For ZrTi3O8 (Cmmm), we want the biaxial strain in the (010) plane at which its band gap equals 1.988 eV within 0.007 eV. Runs with vdW-DF in SIESTA 5.4.2 settle this. Before these calculations, the structures were relaxed with a different method, PBE. Only the settings -2.4, -1.6, -0.8 and 0 % were available for the calculations.

We start at 0 %, which gives 1.895 eV. Because the starting setting was already at the edge of the range, a result that is too low leaves the search with only one direction to move in. Trying -1.6 % next gives 1.968 eV. From the last two runs, a linear estimate gives about -2.04 %. We take the nearest available setting, -2.4 %, and obtain 2.003 eV. Between the neighbouring settings -2.4 % and -1.6 %, the result passes from one side of 1.988 eV to the other, yet neither value is within the tolerance. We therefore keep -2.4 %, which gives 2.003 eV. A straight line through the two results suggests that the target would be met at about -2.06 %.